The task: find the thickness of a film with (0001) faces at which BeF2 (P3_121) has an electron affinity of 1.955 eV, within 0.008 eV. We use PBE in GPAW for each run. The crystal structures were relaxed beforehand with a different method, r2SCAN. Keep the available settings in mind. They are 7, 8.7, 10.4 and 12.2 Å, and nothing in between.

The first run, at 12.2 Å, gives 2.104 eV. The first run sat at one end of the settings, and the value was too high. There is nowhere to go but the other way. So the next run uses 10.4 Å, which gives 2.053 eV. Right direction, not far enough. We continue to 8.7 Å and get 2.018 eV. The value moved toward the target, but not all the way. The next setting is 7 Å, further on. There we get 1.952 eV. The search ends here, after four runs, since this result meets the target within the tolerance.

The table below lists all of these runs, in the order they were made.

| thickness (Å) | electron affinity (eV) |
|---|---|
| 12.2 | 2.104 |
| 10.4 | 2.053 |
| 8.7 | 2.018 |
| 7 | 1.952 |